This search goes through 13 crystals that contain lithium for a minimum direct gap of 2.332 eV, within 0.200 eV. PBEsol calculations in VASP treat one candidate at a time. Earlier calculations give the mean nearest-neighbour distance of each candidate:

| candidate | structure | mean nearest-neighbour distance (Å) |
|---|---|---|
| LiLaHfTiO6 | F-43m | 2.1096 |
| Li8ZrO6 | R-3 | 1.9289 |
| Li2GePbS4 | I-42m | 2.3769 |
| LiNb2HO6 | R3 | 1.7391 |
| Li3TaO4 | I-43m | 1.9706 |
| NaLiSe2 | P6_3/mmc | 2.6792 |
| LiInSn2O6 | Pmm2 | 2.0051 |
| LiHO | R3m | 1.3018 |
| K2LiBiCl6 | P4/mmm | 2.7528 |
| LiTaO3 | Cmcm | 1.9033 |
| Li2AlGaO4 | Pc | 1.8411 |
| Li2TaNbO6 | Fm-3m | 2.1251 |
| LiAl4Ag3O8 | C2 | 1.8657 |

In earlier results for crystals that contain lithium, mean nearest-neighbour distance and minimum direct gap mostly move in opposite directions. A candidate with a larger mean nearest-neighbour distance is therefore expected to have a smaller minimum direct gap.

The first candidate is LiTaO3, with a minimum direct gap of 3.719 eV.

Too high. Next comes Li2GePbS4, with a larger mean nearest-neighbour distance of 2.3769 Å. Result: 2.257 eV.

This crystal meets the target of 2.332 eV, and the search ends after two runs.